## Picking one of the crystals that contain zirconium by its minimum direct gap

We look for a crystal with a minimum direct gap of 3.051 eV, within 0.100 eV. There are 11 crystals that contain zirconium to choose from. Each candidate is calculated on its own, with r2SCAN in VASP.

Earlier calculations give the volume per atom of each candidate. The table lists them.

```
candidate      structure  volume per atom (Å³)
BaSrZrPbO6         F-43m                14.998
LiZrTiBiO6            Cm                14.481
ZrRuTe      half-Heusler                20.779
SrZrO2               R3m                19.191
Li2ZrWO6              R3                10.738
Zr3TiO8            I-42m                11.095
Sr2ZrTiO6           Pmm2                13.296
BaCaZr2O6           Cmcm                14.028
Sr2ZrSnO6          Fm-3m                13.856
KLaZrTiO6            I-4                12.882
Zr3HfO8            P-4m2                11.207
```

Which candidate comes next? For crystals that contain zirconium, earlier results help. A larger volume per atom there mostly means a smaller minimum direct gap. Candidate 1 is Zr3TiO8. We get a minimum direct gap of 3.967 eV. The result is too high, so we go to a larger volume per atom. The next candidate is Sr2ZrTiO6 (volume per atom 13.296 Å³). We get 3.294 eV. A linear estimate from the last two results gives a volume per atom of about 14.091 Å³. Among the crystals left, BaCaZr2O6 is nearest, at 14.028 Å³. It gives 4.020 eV. For BaCaZr2O6, the value went the wrong way. The rule of thumb does not hold here. The volume per atom is not the only factor. The search goes on. To lower the result, the next crystal has a larger volume per atom: BaSrZrPbO6, at 14.998 Å³. Its calculation gives 2.993 eV. This is the crystal we were looking for.